### Thickness of a film with (110) faces as a handle on the density of states near the Fermi level of TiRu (CsCl type)

I looked for the thickness of a film with (110) faces that brings the density of states near the Fermi level of TiRu (CsCl type) to 0.627 states/eV per atom, within 0.006 states/eV per atom, using PBEsol in GPAW. Only 6.5, 8.6, 10.8 and 12.9 Å are available as settings for the runs, so intermediate values can't be checked directly.

First run: 6.5 Å, giving 0.738 states/eV per atom. That first value was too high, and because it came from the setting at the edge of the range, there's just one direction left to try. 8.6 Å came next and gave 0.722 states/eV per atom.

That moved the right way but not far enough, so the next run is further on, at 10.8 Å. It gives 0.677 states/eV per atom. That was a step in the right direction but too small. At 12.9 Å, further on, the result is 0.623 states/eV per atom. So the answer is 12.9 Å, where the value comes out at 0.623 states/eV per atom (0.627 states/eV per atom wanted), after four runs.